## Which of the crystals that contain bromine has the wanted longitudinal speed of sound

Which of these 13 crystals that contain bromine comes to a longitudinal speed of sound of 2.208 km/s, within 0.060 km/s? Each is calculated in turn with PET-MAD-S 1.6 using UPET.

Earlier calculations give the volume per atom of each candidate:

```
candidate            volume per atom (Å³)
KLi3Tl2I3Br3 (Cm)                    31.1
Zr2Ge2PBr (P4mm)                     19.0
CsTlBr2 (P-3m1)                      42.5
Cs2Cd2Br3Cl3 (R-3m)                  31.4
Cs2SnBr3Cl3 (R-3m)                   34.4
K2AgBr3 (P-3m1)                      31.3
Ac4AsPH4Br2 (C2/m)                   22.7
Cs2SeBrF6 (Fm-3m)                    22.6
SrHfBr2 (P-3m1)                      24.8
NaBr (rock salt)                     26.3
Li3AuBr4 (I4/mmm)                    22.1
NaLiBr2 (P4/mmm)                     23.7
NaAgBrCl (R3m)                       23.6
```

The choice of candidate follows a pattern seen earlier for crystals that contain bromine. Where the volume per atom is larger, the longitudinal speed of sound is mostly lower. The calculation for KLi3Tl2I3Br3, the first candidate, gives 2.509 km/s. This is too high, so a crystal with a larger volume per atom is next: Cs2SnBr3Cl3, with 34.4 Å³. It gives 2.225 km/s. This crystal is therefore the one sought, and the search ends after two runs.